The question addressed is at which biaxial strain in the (11-20) plane the in-plane stress of AlSb (wurtzite) comes to 1.14 GPa, within 0.10 GPa. It is answered with PBEsol calculations in VASP. No settings other than -1, -0.5, +0.5 and +1 % can be used for runs.

A first run is made at −0.5 % and gives −0.54 GPa. Because more stretching needs more tensile stress, and the value so far is too low, the search was moved to +0.5 %. A value of 0.54 GPa was found.

A straight line through the last two runs reaches the target at about +1.06 %. The nearest available setting, +1 %, gives 1.07 GPa. This is within the tolerance, and the search ends after three runs.